For Zn2GaCuTe4 (I-42m), the question is what biaxial strain in the (100) plane gives a minimum direct gap of 0.728 eV, within 0.005 eV. Runs at different settings were calculated in the unnamed code with PBEsol. Calculations can only be carried out at the following settings: -1.6, -0.8, 0, +0.8 and +1.6 %.

The search starts at 0 %, where the result is 0.699 eV.

The value is below the target. Since a single run does not show the direction, a second run at -0.8 % is needed, and it gives 0.714 eV.

From the last two runs, a straight line would reach the target near -1.55 %. Since the nearest available setting is -1.6 %, the next run uses it and gives 0.726 eV.

This is within the tolerance of the target, so the search ends here.